The aim is to find, by calculation with r2SCAN in VASP, the biaxial strain in the (0001) plane for which the strain normal to the plane of Hf8C5 (R-3m) equals 0.9 % within 0.1 %. Calculations are available at -2, -1, +1 and +2 % and at no other settings.

A first calculation is made at +2 % and returns -1.1 %. It is known that a crystal that is stretched in a plane usually gets thinner across it. Given a value that is too low, the search turns to +1 %, where the result is -0.5 %.

A linear estimate from the last two results puts the target near -1.3 %. The closest setting that can be used is -1 %, where the result is 0.5 %. The linear estimate from the last two runs is about -1.8 %, and the nearest available setting, -2 %, yields 1.1 %. For the target of 0.9 %, the search ends without a match. The adjacent settings -2 % and -1 % fall on either side of it, neither within the tolerance. Closest is -2 %, at 1.1 %, and a straight line between the two results meets the target near -1.7 %.